### Identifying a crystal with a prescribed density of states near the Fermi level among crystals that contain arsenic

Which of 14 crystals that contain arsenic has a density of states near the Fermi level of 0.35 states/eV per atom, within a tolerance of 0.03 states/eV per atom? To answer this, the density of states near the Fermi level of individual candidates is calculated in turn with AM05 in SIESTA. Structural relaxation had been carried out beforehand with PBEsol, and the resulting structures were used without further change. The following table lists the known mean atomic mass of each candidate.

| candidate | structure | mean atomic mass (u) |
|---|---|---|
| Zn4CuAs3 | P-6m2 | 68.7 |
| FeAs | Pnma | 65.4 |
| Cu4SbAs | P4mm | 75.1 |
| Ta2AsP | P-6m2 | 116.9 |
| AlGaAsN | Pmm2 | 46.4 |
| In2AsN | P3m1 | 79.6 |
| FeAs | NiAs type | 65.4 |
| GaInAsN | Pmm2 | 68.4 |
| Be4CuAs3 | P-6m2 | 40.5 |
| GaInSbAs | P3m1 | 95.3 |
| MnAs | Pnma | 64.9 |
| Cd4CuAs3 | P-6m2 | 92.2 |
| Ga2InSb2As | P3m1 | 95.5 |
| FeAs | zinc blende | 65.4 |

Among crystals that contain arsenic, a higher mean atomic mass has generally been found to accompany a lower density of states near the Fermi level in earlier results. The selection of candidates is guided accordingly. The first candidate is Ga2InSb2As, with a density of states near the Fermi level of 0.07 states/eV per atom. The result is below the target, which points to a crystal with a lower mean atomic mass. For In2AsN, with a mean atomic mass of 79.6 u, the value obtained is 0.18 states/eV per atom. Linear estimation from the two latest results indicates a mean atomic mass of about 55.0 u. Of those remaining, AlGaAsN (46.4 u) is the nearest, and it gives 0.16 states/eV per atom. The result for AlGaAsN moved away from the target, contrary to the rule of thumb, which shows that the mean atomic mass is not the only factor. To raise the result, a candidate with a lower mean atomic mass is selected, namely Be4CuAs3 (40.5 u). It yields 0.34 states/eV per atom. As this value is within the tolerance of the target, the search is concluded, and this crystal is the one sought.